### A target lattice parameter c for CuSbSe2 (R3m): search over the pressure

The pressure is sought at which the lattice parameter c of CuSbSe2 (R3m) reaches 21.48 Å, within 0.01 Å. This is answered by calculations with MACE-MPA-0 in MACE. Calculations can be carried out at 0, 0.5, 1 and 2 GPa, and at no other settings.

At 0.5 GPa, a first value of 21.69 Å is obtained.

The present value is too high. The side to search is set by a known relation: pressure usually shortens the lattice parameters. Accordingly 2 GPa is used. It yields 21.47 Å. The tolerance is met, so no further runs are needed.